Goal: among 10 crystals that contain sulfur, find one with an effective hole mass of 0.21 mₑ (tolerance 0.03 mₑ). Each candidate is calculated separately in SIESTA at the WC level. Each candidate already has a calculated minimum direct gap. These are:

| candidate | structure | minimum direct gap (eV) |
|---|---|---|
| MgS | wurtzite | 3.30 |
| Be3Cd3Se5S | P3m1 | 0.94 |
| ZnHgS2 | P6_3mc | 0.49 |
| Ge4SnTe4S | R3m | 0.50 |
| Zn4Hg4Se3S5 | Cm | 0.62 |
| ScGa2InS6 | R3 | 1.29 |
| SnPbSeS | R3m | 1.23 |
| Mg3Pb3Se2S4 | Cm | 1.31 |
| Na5LiS6 | Amm2 | 1.53 |
| MgZn2Cd2S5 | R3m | 1.64 |

Earlier results for crystals that contain sulfur show that those with a larger minimum direct gap mostly have a larger effective hole mass. This guides the choice.

Beginning with MgZn2Cd2S5 gives 0.45 mₑ. Since the value is too high, a crystal with a smaller minimum direct gap is chosen next. This is SnPbSeS, with 1.23 eV, and it gives 0.50 mₑ. Contrary to the guide, SnPbSeS gives a result further from the target. The search goes on with the minimum direct gap as a rough pointer only. To bring the value down, ZnHgS2 is chosen (minimum direct gap 0.49 eV, smaller). Result: 0.20 mₑ. That matches. Search done after three runs.